Which of 10 crystals of space group Pmm2 has a minimum direct gap of 0.851 eV, within 0.100 eV? To find out, the minimum direct gap is calculated with r2SCAN in VASP, one candidate at a time. Each candidate's mean nearest-neighbour distance has been calculated before, and those values are collected below.

```
candidate    mean nearest-neighbour distance (Å)
BaSrZr2O6                                  2.248
Zn3HgSe2S2                                 2.406
NbPb2BiO6                                  2.083
KLaZr2O6                                   2.191
HfSnPb2O6                                  2.108
Li2TaNbO6                                  1.884
Al3In3Sb5As                                2.681
TaNbS5                                     2.258
YSc3Al2N6                                  2.143
YSc2InN4                                   2.279
```

Earlier results for crystals of space group Pmm2 offer a useful guide: among them, a larger mean nearest-neighbour distance mostly goes with a smaller minimum direct gap. That pattern shapes the choice of which candidate to try.

The first candidate is Zn3HgSe2S2, and its minimum direct gap comes out at 1.131 eV.

Being too high, the result points towards a larger mean nearest-neighbour distance, so Al3In3Sb5As is tried next. Its mean nearest-neighbour distance is 2.681 Å, and it yields 0.769 eV.

This result is close enough to the target of 0.851 eV, which makes this crystal the one sought.